Among 10 crystals that contain arsenic, I looked for one with a density of 5.2 g/cm³ within 0.1 g/cm³, calculating the density with PBEsol in the unnamed code for one candidate at a time. The candidates and their known mean atomic masses are shown in the table below.

| candidate | structure | mean atomic mass (u) |
|---|---|---|
| FeTeAs | P2_1/c | 86.12 |
| LaAs | rock salt | 106.92 |
| Mg2BiAs2 | Immm | 81.49 |
| Y2AsN | P4/mmm | 66.69 |
| LiFeAs | P4/nmm | 45.90 |
| BaMn2As2 | I4/mmm | 79.41 |
| AlAs | wurtzite | 50.95 |
| ZnSnAs2 | chalcopyrite | 83.48 |
| GaAs | wurtzite | 72.32 |
| BAs | wurtzite | 42.87 |

The choice of candidates was guided by earlier results for crystals that contain arsenic, in which a higher mean atomic mass was mostly accompanied by a higher density.

The first candidate was LaAs, for which I obtained a density of 6.2 g/cm³. That is too high. Moving to a lower mean atomic mass, I calculated FeTeAs, whose mean atomic mass is 86.12 u, and found 8.2 g/cm³. The result for FeTeAs moved away from the target, contrary to the rule of thumb, so the mean atomic mass is evidently not all that matters. I continued the search nonetheless. With the result too high, I selected BAs, which has a lower mean atomic mass of 42.87 u. It yielded 5.3 g/cm³. The crystal thus meets the criterion, and the search was complete after three runs.